### Which of the crystals of space group R32 has the wanted band gap?

Question: which of these 8 crystals of space group R32 reaches a band gap of 3.37 eV, within 0.10 eV? We answer it with HSEsol in the unnamed code, one candidate per run. The crystal structures were relaxed beforehand with another method, PBE. The mean atomic mass of each candidate is already known. It is listed below.

| candidate | mean atomic mass (u) |
|---|---|
| BaSc2HfO6 | 50 |
| BaSc2TiO6 | 37 |
| InPO3 | 39 |
| YAlO3 | 33 |
| AlBiO3 | 57 |
| TaInO3 | 69 |
| BaSc2ZrO6 | 41 |
| BaSc2SnO6 | 44 |

Among crystals of space group R32, the band gap is mostly smaller where the mean atomic mass is higher. This is known from earlier results. We choose candidates with it in mind.

We start with AlBiO3. Its band gap comes out as 2.10 eV. This is too low. So we pick a crystal with a lower mean atomic mass: BaSc2SnO6, with 44 u. It gives 2.40 eV. The result is too low, so we go to a lower mean atomic mass. The next candidate is BaSc2TiO6 (mean atomic mass 37 u). We get 3.35 eV. This is the crystal we were looking for.